# Finding a target band gap among crystals of three elements

Among 11 crystals of three elements, I looked for one with a band gap of 3.895 eV to within 0.080 eV, running PBE in GPAW with local orbitals on one candidate after the other. All geometries come from an earlier relaxation with PBEsol.

Here is the mean atomic mass for all candidates, which was known beforehand.

| candidate | structure | mean atomic mass (u) |
|---|---|---|
| AgBiF4 | Cmmm | 65 |
| Fe2AsBr | P-6m2 | 67 |
| Hf3NbO8 | C222 | 63 |
| V2PbO6 | Pnma | 45 |
| BeHgS2 | R3m | 68 |
| YSc5N6 | P2/m | 33 |
| Mg4TeSe3 | Cm | 58 |
| FeSeS | Pmn2_1 | 56 |
| ScInCu2 | Heusler | 72 |
| AlGaO3 | R3c | 29 |
| ZrWC2 | P-6m2 | 75 |

The choice follows a trend seen in earlier results for crystals of three elements: those with a higher mean atomic mass mostly have a smaller band gap. For V2PbO6, the first candidate, the result is 1.955 eV. The result is below the target, so I moved to a crystal with a lower mean atomic mass, namely AlGaO3 at 29 u. It gives 3.871 eV. With this result inside the tolerance, the search is complete after two runs.